Searching over the strain along [1-100] under uniaxial stress for a chosen band gap of YAlO3 (R32)

Which strain along [1-100] under uniaxial stress brings the band gap of YAlO3 (R32) to 4.205 eV, give or take 0.010 eV? The calculations below, done with PBEsol in the unnamed code, settle it. Runs were only possible at -1.2, 0, +1.2 and +2.4 %, so the answer is limited to those points.

First try: +2.4 %, which gives 3.980 eV. With the first run at the end of the range already too low, the search could only move one way. Running 0 % gave 4.141 eV. Based on a straight line through the previous two runs, about −1.0 % should do it. Running at −1.2 %, the nearest option, gives 4.208 eV. That is within tolerance of the target, so the search stops here.